### Searching crystals of space group R3 for a target density

Which of 8 crystals of space group R3 has a density of 12.47 g/cm³, within 0.20 g/cm³? We calculate the density with PBE in VASP, one candidate at a time.

Already known for each candidate is the mean atomic mass, listed here:

```
candidate,mean atomic mass (u)
Sc2AlN3,26.5
Ta3Co3RuGe,111.7
AlB2N3,15.1
ScAl2Ga2In3O12,38.7
ScFeBi2O6,61.5
Mg2HfGeO6,39.6
Na2V3MnO8,27.3
Cr3FeSi4,40.5
```

For crystals of space group R3, earlier results link a higher mean atomic mass to a higher density in most cases. The search uses this to pick candidates. The candidate Cr3FeSi4 goes first and gives 5.66 g/cm³. That is too low, so the next candidate has a higher mean atomic mass: Ta3Co3RuGe, at 111.7 u. It gives 12.60 g/cm³. This crystal is the one the search looks for, and the search ends after two runs.